Which of 11 crystals of 5 elements has a transverse speed of sound of 2.12 km/s, within 0.07 km/s? We calculate the transverse speed of sound one candidate at a time with MACE-MPA-0 in MACE.

Earlier calculations give the volume per atom of each candidate:

| candidate | volume per atom (Å³) |
|---|---|
| Mg2ZnCd3Te2Se4 (Cm) | 30.1 |
| MgCdSi4Sn2O12 (C2) | 12.7 |
| BaSrZrRuO6 (F-43m) | 14.0 |
| ZnAl3GaCdO8 (R3m) | 10.5 |
| Mg2ZnHgTe3Se (Aem2) | 32.2 |
| Zn3Be3Te2Se3S (P31m) | 21.8 |
| ZrHfCo4Si2Ge2 (Amm2) | 14.1 |
| ZrHfGeSnO8 (Pmmm) | 12.2 |
| ZrHfTiGeO8 (P2) | 12.9 |
| Zn6Cd6TeSe2S9 (P31m) | 24.6 |
| Al2In2CdHgO8 (Pm) | 12.8 |

Earlier results for crystals of 5 elements show that a larger volume per atom mostly goes with a lower transverse speed of sound, which guides the choice.

First, Mg2ZnCd3Te2Se4 is calculated: 1.85 km/s. This is too low, so a crystal with a smaller volume per atom follows: Zn6Cd6TeSe2S9 (24.6 Å³), giving 2.07 km/s. This is the crystal sought, found after two runs.